### SbI3Cl8 (P-1): the share of Cl replaced by F at which a target mean nearest-neighbour distance is reached

For SbI3Cl8 (P-1), the share of Cl replaced by F is to be found at which the mean nearest-neighbour distance comes to 2.2344 Å, with a tolerance of 0.0200 Å. The runs are done with PBE+D3(BJ) in VASP. The runs are restricted to 0, 37.5, 62.5, 87.5 and 100 %.

At 87.5 %, a value of 2.0499 Å is found in the first run. This lies below the target. To see which way to go, a second run is made at 100 %, which gives 2.0102 Å. A straight line through the last two runs reaches the target at about 29 %. The nearest available setting, 37.5 %, gives 2.2469 Å. The result lies close enough to the target, and no further runs are needed. In total, three runs were made.